Search among crystals that contain calcium for a specified formation energy

This memo reports a search among 12 crystals that contain calcium for one with a formation energy of -0.9003 eV/atom, to within 0.0900 eV/atom. Candidates are calculated one after another with PBE using Quantum ESPRESSO 7.5. From earlier calculations, the mean nearest-neighbour distance of each candidate is:

```
candidate            mean nearest-neighbour distance (Å)
Ca2TiCrO6 (P4/mmm)                                 2.061
CaZrSb2 (R-3m)                                     3.003
K2CaIN (P4/mmm)                                    2.835
BaCaZr2O6 (Amm2)                                   2.160
Ca2SnPb3Sb2 (P-4m2)                                3.421
CaHg (CsCl type)                                   3.288
CaCoPdP2 (I-4m2)                                   2.469
CaMgPt6O8 (Pm-3)                                   2.117
CaPt3PbO8 (R3m)                                    2.099
CaHF (half-Heusler)                                2.369
SrCaBrCl3 (R3m)                                    2.985
CaZrRuPbO6 (F-43m)                                 2.161
```

Within crystals that contain calcium, the mean nearest-neighbour distance and the formation energy have tended to rise together: those with a larger mean nearest-neighbour distance mostly have a higher formation energy. This informs the choice.

A first calculation for Ca2SnPb3Sb2 returns -0.3679 eV/atom. Next, CaHg, picked for its smaller mean nearest-neighbour distance of 3.288 Å because the last value was too high. It returns -0.5662 eV/atom. Linear estimate from the last two results: a mean nearest-neighbour distance of about 3.064 Å. The closest candidate left is CaZrSb2, at 3.003 Å, which yields -0.8118 eV/atom. Target of -0.9003 eV/atom met. This crystal is the one the search was after.